Adjustment of share of O replaced by S to reach a target mean nearest-neighbour distance in Na2O (antifluorite)

For Na2O (antifluorite), the share of O replaced by S is sought at which the mean nearest-neighbour distance equals 2.5138 Å within a tolerance of 0.0200 Å. The mean nearest-neighbour distance is calculated with PBE using VASP. Calculations are available only at 0, 25, 75 and 100 %.

Initially, a run is made at 75 %. It returns 2.6551 Å. Since the result exceeds the target and the direction of the dependence is not yet known, a further run follows at 100 %. The result there is 2.8450 Å. As the last step increased the deviation from the target, the direction is reversed. The calculation at 25 % yields 2.5147 Å. This lies within the tolerance, and no further runs are required.

For reference, all runs are collected in the table below in chronological order.

| share replaced (%) | mean nearest-neighbour distance (Å) |
|---|---|
| 75 | 2.6551 |
| 100 | 2.8450 |
| 25 | 2.5147 |